### Density of GaSb (zinc blende) as a function of share of Ga replaced by Al

The density of GaSb (zinc blende) was to be brought to 5.028 g/cm³, within 0.070 g/cm³, by choice of the share of Ga replaced by Al. The runs used LDA in ABINIT. Runs were possible only at the following settings: 0, 25, 50, 75 and 100 %.

A first run at 0 % gave 5.752 g/cm³. After the first run at an extreme setting gave a value that was too high, the search was limited to settings on one side. The result for 25 % was 5.394 g/cm³. The last two runs, joined by a straight line, met the target near 51 %. The next run used 50 %, as near as was available, and gave 5.038 g/cm³. That met the target of 5.028 g/cm³ within the tolerance, so the search stopped.